The aim is to find which of 10 films that contain oxygen has an electron affinity of 4.400 eV to within 0.100 eV. Candidates are taken one at a time and calculated with LDA in GPAW. Before these calculations, the structures were relaxed with a different method, PBEsol.

We start from results that are already available. Earlier calculations give the following values of band gap for the candidates.

```
candidate,crystal structure,film,band gap (eV)
Sc2Si2O7(110),C2/m,10.1 Å,4.13
MgSnO2(010),P2_1/m,7.0 Å,1.70
AlGa3O6(100),–,"12 Å, Al at the surface",2.55
Hf3Sn2O10(100),–,"9 Å, Sn at the surface",0.40
Y2O3(0001),P-3m1,17.3 Å,4.22
Al2O3(0001),R-3c,6.5 Å,5.18
AlGaO3(100),C2/m,17.7 Å,3.13
SiO2(10-10),P3_121,10.0 Å,3.99
GaBSO2(010),Ima2,18.0 Å,1.08
SiGeO4(001),P2_1,7.0 Å,3.07
```

In films that contain oxygen, as earlier results show, the electron affinity mostly decreases as the band gap becomes larger. This served as our guide in the search.

The first candidate is GaBSO2(010), and its electron affinity comes out as 5.353 eV. The result is above the target. We therefore pick AlGa3O6(100), whose band gap is larger at 2.55 eV, and obtain 4.539 eV. A straight-line estimate through the latest two results gives a band gap of about 2.80 eV. Of the candidates not yet calculated, SiGeO4(001) lies nearest, at 3.07 eV, and yields 4.989 eV. Against expectation, SiGeO4(001) took us further from the target. The band gap is clearly not the only factor, so we keep searching. To bring the value down, we take SiO2(10-10), which has a larger band gap (3.99 eV). This gives 4.014 eV. Too low, so we move to a smaller band gap. The candidate AlGaO3(100) has 3.13 eV and gives 4.420 eV. This is within the tolerance of the target value, so this crystal is the one we wanted and no further candidates need to be checked.